For Sr3HfTiO7 (I4mm), the question is which biaxial strain in the (110) plane gives a band gap of 2.397 eV, within 0.004 eV. Calculations with LAK, run in VASP, are used to answer it. All structures were first relaxed with r2SCAN. Only then were the listed properties calculated, with a different method. Calculations are available only at the following settings: -2, -1, 0, +1 and +2 %.

We begin at 0 %, where the calculation gives 2.425 eV.
The value is above the target. One run alone does not show the direction, so we try -2 % next and obtain 2.442 eV.
The last step went the wrong way, so the next run is on the other side, at +1 %. It gives 2.395 eV.
This is close enough to 2.397 eV to stop, after three runs in total.